To identify the biaxial strain in the (010) plane giving a minimum direct gap of 5.640 eV (tolerance 0.010 eV) for SiO2 (C2/c), we performed PBE calculations in VASP at several settings. Runs are available at -1.6, -0.8, 0, +0.8 and +1.6 % and at no other settings.

The first run, at 0 %, gives 5.586 eV. The value falls short of the target. To establish the direction of change, we ran a second calculation at −0.8 %, which yields 5.636 eV. With the target of 5.640 eV now matched within the tolerance, the search ends after two runs.